The aim is to find which of 13 crystals that contain copper has a minimum direct gap of 0.81 eV, to within 0.08 eV. The minimum direct gap is calculated for one candidate at a time with LDA (VWN) in FLEUR. The crystal structures were relaxed beforehand with PBEsol. For each candidate, the mean atomic mass is known in advance:

| candidate | structure | mean atomic mass (u) |
|---|---|---|
| ScCuF4 | R-3m | 31 |
| NaCu3O2 | R-3m | 41 |
| InCuO2 | R-3m | 53 |
| AlCuO2 | P6_3/mmc | 31 |
| La4AlCuO8 | C2/m | 55 |
| CuP2 | P2_1/c | 42 |
| KTiCuN2 | P-4m2 | 36 |
| CuAgCl2 | P-4m2 | 61 |
| GaCuO2 | P6_3/mmc | 41 |
| NbCu3S4 | P-43m | 51 |
| Na2CuCl3 | P-3m1 | 36 |
| CuScO2 | R-3m | 35 |
| LiCu3O2 | R-3m | 38 |

Earlier results for crystals that contain copper show that those with a higher mean atomic mass mostly have a smaller minimum direct gap, which guides the choice of candidate.

1. The search starts with KTiCuN2, which gives 1.29 eV.
2. The result exceeds the target, so a crystal with a higher mean atomic mass is needed. CuP2, with 42 u, gives 0.81 eV.

This crystal is therefore the one that was looked for, and no further candidates need checking.